## Which of the crystals of space group Cm that contain nitrogen has the wanted effective hole mass

This search goes through 8 crystals of space group Cm that contain nitrogen to find an effective hole mass of 0.73 mₑ, within 0.04 mₑ. We calculate the effective hole mass with LDA in CP2K for one crystal at a time. We use crystal structures that PBEsol relaxed beforehand. Earlier calculations provide the following values of the minimum direct gap for the candidates.

| candidate | minimum direct gap (eV) |
|---|---|
| YSc3B2N6 | 2.2 |
| AlGa3In2N6 | 1.1 |
| AlGaIn3N5 | 0.8 |
| YSc2Ga3N6 | 1.4 |
| Sc2Al3BN6 | 3.0 |
| YSc2Al3N6 | 1.2 |
| Y3AlGaN5 | 1.3 |
| YSc2In3N6 | 1.4 |

Among crystals of space group Cm that contain nitrogen, a larger minimum direct gap mostly goes with a larger effective hole mass, as earlier results show. The search uses this to choose its candidates.

1. We begin with YSc2Al3N6 and obtain 0.51 mₑ.
2. Since the value is too low, we choose Y3AlGaN5, with a larger minimum direct gap of 1.3 eV. The calculation gives 0.51 mₑ.
3. A larger minimum direct gap should raise the value, so we try YSc2Ga3N6 (1.4 eV) and find 0.72 mₑ.

With this result, the search has found the crystal it needs.